Which of 13 crystals of two elements reaches a density of 6.11 g/cm³, to within 0.40 g/cm³? Candidates are calculated in turn with SCAN+rVV10 in VASP. For all candidates, the mean atomic mass is available beforehand:

```
candidate             mean atomic mass (u)
NiO2 (CdI2 type)                        30
SnO2 (I4_1/amd)                         50
PbSe2 (Pbcn)                           122
TiSi2 (Fddd)                            35
BaPt (NiAs type)                       166
GaN (wurtzite)                          42
Al2Ir (antifluorite)                    82
PdRh2 (Immm)                           104
TiS3 (P2_1/m)                           36
SiO2 (C222_1)                           20
Mo4C3 (Cmmm)                            60
TiO2 (P4_2/mnm)                         27
W4C3 (Cmmm)                            110
```

Earlier results for crystals of two elements show that those with a higher mean atomic mass mostly have a higher density, and this guides the choice of candidates.

Calculation starts with PdRh2, whose density comes out at 12.48 g/cm³. With the result above the target, the search moves to a lower mean atomic mass and takes NiO2 (30 u), which gives 5.16 g/cm³. A linear estimate from the last two results places the target near a mean atomic mass of 40 u. The closest remaining candidate is GaN (42 u), which yields 6.12 g/cm³. The search therefore ends here, with this crystal as the one sought.